# Finding the uniaxial strain along z that gives WC (P-6m2) a set volume per atom

At which uniaxial strain along z does the volume per atom of WC (P-6m2) come to 10.67 Å³, within 0.02 Å³? We find out with PBE in the unnamed code. We restrict the search to the settings we can compute, which are -3, -2.5, -2, -1.5, -1, -0.5, 0, +0.5, +1, +1.5, +2, +2.5 and +3 %.

Run one uses 0 % and yields 10.53 Å³. Here stretching a crystal usually gives it more volume. Our result is too low, so +1 % is the sensible next step. It yields 10.63 Å³. A straight line through the last two runs reaches the target at about +1.40 %. The nearest available setting is +1.5 %. It gives 10.68 Å³. This is close enough. We end the search here.